Task: find which of 12 single layers has an electron affinity of 4.80 eV, within 0.10 eV. Electron affinity calculated one candidate at a time with r2SCAN in GPAW 26.7.0. Known values of band gap from previous calculations, per candidate:

```
candidate    band gap (eV)
HgBr2                2.587
WMo2Se6              1.533
CoBr2                1.513
CdH2O2               2.898
HfGeO3               3.139
InBr3                3.574
TiPt2TeSe4S          0.216
VS2                  0.487
HfSnO3               3.829
Mo2TeSe2S            1.443
Bi2Se3               1.179
Pt2SnSe4S2           1.922
```

Guide for the search: in earlier results for single layers, electron affinity mostly falls as band gap rises, a larger band gap going with a smaller electron affinity. HfGeO3 first. Result 2.96 eV. To bring the result up, Mo2TeSe2S is calculated next, with a smaller band gap of 1.443 eV. It gives 3.98 eV. This is too low, so the next candidate has a smaller band gap: TiPt2TeSe4S, with 0.216 eV. It gives 4.77 eV. Accepted as the crystal looked for. Total: three runs.